Using the unnamed code with PBEsol, runs for InP (zinc blende) at different values of share of P replaced by As are made until the density comes within 0.04 g/cm³ of 5.23 g/cm³. Only 0, 25, 50, 75 and 100 % are available as settings for the runs.

Run 1, at 0 %, comes out at 4.77 g/cm³.

Undershoot on run one, taken at the limit of the settings. Moving inward to 25 %, the value is 5.00 g/cm³.

Drawing a straight line through the two latest results puts the target at about 50 %, so 50 % is used as the nearest available setting. Result: 5.21 g/cm³.

Close enough to 5.23 g/cm³. Done after three runs.